**Exercise: screening crystals of three elements for a target band gap**

There are 11 candidates, all of them crystals of three elements. We want one with a band gap of 4.08 eV, accurate to 0.20 eV. The calculations use PBE, run in GPAW with local orbitals.

For all candidates, the mean atomic mass is known in advance. The values are as follows.

```
candidate,mean atomic mass (u)
GaInSb2 (Cm),107.0
ZrSiO4 (Fmmm),30.6
GaCuSe2 (I-42d),72.8
NaInF4 (R-3m),35.6
YTaO4 (C2/c),55.6
AlGa2Sb3 (Imm2),88.6
SnPb2Te4 (Ama2),149.1
SnSiO4 (P2),35.1
InCuSe2 (I-42d),84.1
CdZnS2 (P-4m2),60.5
Cu3SeC (Amm2),56.3
```

Earlier results give us a guide for crystals of three elements. In them, the mean atomic mass and the band gap mostly move in opposite directions. So a higher mean atomic mass points to a smaller band gap.

We start with AlGa2Sb3. The calculation gives 0.25 eV.

The result falls short of the target. The next candidate should have a lower mean atomic mass. We take SnSiO4, whose mean atomic mass is 35.1 u, and obtain 2.61 eV.

This is too low. So we choose a crystal with a lower mean atomic mass: ZrSiO4, with 30.6 u. It gives 4.00 eV.

The result agrees with the target 4.08 eV within the tolerance. The search ends with this crystal after three runs.